The question was which of these 10 crystals that contain silicon reaches a formation energy of -3.19 eV/atom, give or take 0.10 eV/atom. I worked through them one by one with LDA in the unnamed plane-wave code.

From earlier calculations, the volume per atom of each candidate is already known:

| candidate | volume per atom (Å³) |
|---|---|
| Hf4W3MoSi8 (Pm) | 15.02 |
| Si7Ge3SnC5 (Cm) | 14.01 |
| Ni2SiGe (Cm) | 12.13 |
| SiO2 (P4_12_12) | 13.99 |
| MoSi2 (P6_222) | 13.01 |
| SiGeSn2O8 (Immm) | 10.08 |
| NiPt2RuSi2 (R-3m) | 14.29 |
| Zr3SiO8 (P4/mmm) | 9.95 |
| YNbSiGeO8 (I-4m2) | 11.14 |
| SiGeN2O (P2_1) | 12.61 |

Earlier results for crystals that contain silicon show that those with a larger volume per atom mostly have a higher formation energy, so I used that to guide my choice.

For Si7Ge3SnC5, my first calculation, I got 0.38 eV/atom.

That was too high. I tried Zr3SiO8 next, with a volume per atom of 9.95 Å³, which is smaller, and found -3.24 eV/atom.

So this is the crystal I was looking for, and I stopped after two runs.